For CaF2 (fluorite), the mean nearest-neighbour distance is to be brought to 2.251 Å, within 0.010 Å, by choice of share of Ca replaced by Mg. Each run is a calculation with revPBE in SIESTA. Runs can be carried out at 0, 25, 50, 75 and 100 % and at no other setting.

At 25 %, the first run yields 2.319 Å. Since the value exceeds the target and one run gives no direction, the next run is at 75 %. The result is 2.246 Å. The tolerance is met, so no further run is needed. Interpolation places exactly 2.251 Å at roughly 71.6 %.